The target is a lattice parameter a of 2.820 Å ± 0.002 Å for AlNi (CsCl type). The pressure is varied, and each setting is evaluated with LDA in CP2K 2026.2. Of all conceivable settings, runs are possible only at 0, 2, 4 and 8 GPa.

The first setting tested was 0 GPa, giving 2.823 Å.

Because pressure usually shortens the lattice parameters, a result that is too high indicates on which side the next setting lies. 2 GPa was therefore run, giving 2.814 Å.

Between 0 GPa and 2 GPa, two adjacent settings, the target of 2.820 Å is crossed, but neither result is close enough to it. The nearest value is 2.823 Å, for 0 GPa. By linear interpolation, the target would be reached at about 0.7 GPa.